**Selecting from crystals of space group Pm-3m that contain boron by density**

Which of the 10 crystals of space group Pm-3m that contain boron reaches a density of 9.2 g/cm³, within 0.3 g/cm³? To answer this, PBE calculations in VASP are run for one candidate at a time.

Already known for all candidates, the mean atomic mass is listed below.

\begin{tabular}{lr}
\hline
candidate & mean atomic mass (u) \\
\hline
AlFe3B & 41.1 \\
Si3B3I & 34.8 \\
YbB6 & 34.0 \\
Sc4BP3 & 35.4 \\
YRh3B & 81.7 \\
Ru4B & 83.0 \\
SiB6 & 13.3 \\
Tm3BF & 107.3 \\
Rh3MoB & 83.1 \\
ScBF6 & 21.2 \\
\hline
\end{tabular}

For crystals of space group Pm-3m that contain boron, earlier results point to a link: a higher mean atomic mass usually comes with a higher density. The search uses this as a guide. First in line is AlFe3B, whose density is 6.3 g/cm³. The value lies below the target, so the search turns to a higher mean atomic mass and takes YRh3B, at 81.7 u. This gives 9.1 g/cm³. Its value matches the target of 9.2 g/cm³ within the tolerance, so the search ends here.